**The minimum direct gap of crystals of four elements: locating a target value**

Calculations with mBJ in VASP 6.6.1 are used to search 13 crystals of four elements for one with a minimum direct gap of 2.198 eV, within 0.200 eV. Only one candidate is calculated at a time. The geometries were taken from an earlier relaxation carried out with r2SCAN. Below, each candidate is listed together with its known mean atomic mass.

| candidate | mean atomic mass (u) |
|---|---|
| LiGeBO4 (I-4) | 22 |
| Cs2AgBiCl6 (Fm-3m) | 80 |
| Mg2TiSiO6 (Cm) | 22 |
| YScIn2N4 (P4mm) | 52 |
| CdCu2SnTe4 (I-42m) | 109 |
| CaAlSbO (P6_3mc) | 51 |
| SnPb2Te2Se (Imm2) | 145 |
| Ge2Sb2Te3Se2 (Cm) | 103 |
| Sr2LiReO6 (Fm-3m) | 46 |
| Zn2SiGeP4 (Pc) | 44 |
| LaSc2SbO6 (R32) | 45 |
| Mg3Zn2CdTe6 (Pm) | 90 |
| KLaZr2O6 (Pmm2) | 46 |

Earlier results for crystals of four elements show a tendency for a higher mean atomic mass to go with a smaller minimum direct gap, and this tendency guides the search.

1. The first candidate chosen is CdCu2SnTe4. Its minimum direct gap is calculated as 0.347 eV.
2. As the result is too low, Cs2AgBiCl6 is taken next, its mean atomic mass of 80 u being lower. The calculation gives 3.502 eV.
3. A straight-line estimate gives a mean atomic mass of approximately 92 u for the target. Of the candidates left, Mg3Zn2CdTe6 lies nearest, at 90 u, and a value of 2.320 eV is found.

The crystal sought has thus been found, after three runs.